**Tuning the volume per atom of TiPtGe (half-Heusler) through the share of Pt replaced by Pd**

The question was what share of Pt replaced by Pd brings the volume per atom of TiPtGe (half-Heusler) to 17.03 Å³, give or take 0.01 Å³. I searched for the answer with PBEsol in Quantum ESPRESSO. The settings available to me are 0, 25, 50, 75 and 100 %, and nothing in between.

I started at 25 % and got 17.17 Å³. Since the value was too high and one run says nothing about the direction, I checked 75 % too and found 17.03 Å³. This meets the target of 17.03 Å³ within the tolerance, and I ended the search after two runs.